In this exercise we ask at which strain along [100] under uniaxial stress the mean nearest-neighbour distance of ZrIn2F6 (C2/m) reaches 2.128 Å, within 0.001 Å. We answer it with PBEsol calculations in the unnamed plane-wave code. Only the settings -2, -1, 0, +1 and +2 % are open to us, so we work with these.

As a starting point we take 0 %, which gives 2.131 Å. The value so far is too high. Since stretching a crystal usually moves its atoms apart, the next setting should be -1 %. It gives 2.128 Å. That is close enough to the target of 2.128 Å, and we can stop.